# Dependence of the minimum direct gap of TaSbO5 (Pm) on biaxial strain in the (001) plane

At which biaxial strain in the (001) plane does TaSbO5 (Pm) reach a minimum direct gap of 2.720 eV, within 0.008 eV? This is determined by calculations with PBEsol in VASP. The permitted settings are -4.5, -3, -1.5 and 0 %. No other values can be requested.

The search starts at 0 %, which gives 1.982 eV. -1.5 % is run second. The first run used an extreme setting and gave too low a value, which leaves only settings on one side. The value for -1.5 % is 2.400 eV. From the last two points, a straight line predicts the target at about -2.6 %. Running at -3 %, the nearest available value, gives 2.719 eV. This value meets the target within the tolerance, and the search is finished after three runs.